## Finding the biaxial strain in the (001) plane that gives GeC3O8 (C2) a target band gap

This work finds, by LDA calculations with VASP 6.6.1, the biaxial strain in the (001) plane for which the band gap of GeC3O8 (C2) equals 4.246 eV to within 0.004 eV. The structures used here come from relaxations with r2SCAN. The accessible settings are limited to 0, +1.5, +3 and +4.5 %.

A first calculation at 0 % returns 4.259 eV. Here the first setting, taken from one end of the range, gave too high a result. Consequently, the search moves to +1.5 %, which gives 4.244 eV. This value is within the tolerance, and the search stops here after two runs. Exactly 4.246 eV corresponds, by interpolation, to roughly +1.30 %.